Calculations with MACE-MPA-0 in MACE determine the biaxial strain in the (001) plane at which the volume per atom of ThReB4 (Cmmm) comes to 11.46 Å³, within 0.02 Å³. The choice of setting is restricted to -1, 0, +1 and +2 %.

Starting at 0 % gives 11.17 Å³. With the value too low and given that stretching a crystal usually gives it more volume, the next run uses +1 %. It gives 11.32 Å³. By a straight line through the last two results, the target lies at about +1.9 %. Run at the nearest setting, +2 %: 11.46 Å³. The target 11.46 Å³ is met within the tolerance, which ends the search after three runs.

The following table collects each run described, in chronological order.

```
strain (%)  volume per atom (Å³)
0                          11.17
1                          11.32
2                          11.46
```